In this exercise I search 12 crystals of three elements for a minimum direct gap of 2.514 eV, within 0.200 eV, calculating one candidate at a time with SCAN in VASP.

The table below lists the formation energy of each candidate, taken from earlier calculations.

| candidate | structure | formation energy (eV/atom) |
|---|---|---|
| MgSiN2 | I-42d | −1.40 |
| CsSnI3 | cubic perovskite | −1.15 |
| GaInO3 | R3m | −1.63 |
| Au3AsSe3 | R3c | −0.09 |
| LaLuO3 | P3m1 | −3.84 |
| Si3Ge5Sn2 | I-4m2 | 0.09 |
| K2ZnO2 | Immm | −1.33 |
| ScAuTe2 | R-3m | −0.81 |
| YInN2 | R-3m | −0.98 |
| Zn2TeSe | R3m | −0.60 |
| CsCdF3 | cubic perovskite | −2.72 |
| LaYF6 | P2/m | −4.43 |

Earlier results for crystals of three elements show that those with a higher formation energy mostly have a smaller minimum direct gap. I use this to choose the next candidate. For K2ZnO2, the first candidate, I get a minimum direct gap of 0.777 eV. Too low. The next candidate should have a lower formation energy, so I pick CsCdF3 (−2.72 eV/atom), which gives 5.211 eV. By a straight line through the two latest results, the target should lie at a formation energy near −1.87 eV/atom. The remaining crystal closest to this is GaInO3 (−1.63 eV/atom). Its result is 1.272 eV. At this point I have to report that the search found nothing. From the rule I followed and the results collected, the formation energy of the wanted crystal should lie between −2.72 eV/atom and −1.63 eV/atom. No candidate still on my list has a formation energy in that range. For comparison, the closest result was GaInO3's, 1.272 eV.